# Finding the biaxial strain in the (0001) plane that gives Mn2CoNiGe2 (P-6m2) a target mean nearest-neighbour distance

At which biaxial strain in the (0001) plane does the mean nearest-neighbour distance of Mn2CoNiGe2 (P-6m2) come to 2.3766 Å, within 0.0008 Å? To answer this, PBEsol calculations are run in GPAW 26.7.0 at several settings. Runs are available only at the following settings: -1.5, -1, -0.5 and 0 %.

At 0 %, the first calculation gives 2.3935 Å. The current result is too high. Since stretching a crystal usually moves its atoms apart, the next setting is chosen on the side that corrects this, which is −1 %. It gives 2.3825 Å. A straight line through the last two runs reaches the target at about −1.54 %. The nearest available setting is −1.5 %, which gives 2.3769 Å. This value matches 2.3766 Å within the tolerance, which ends the search.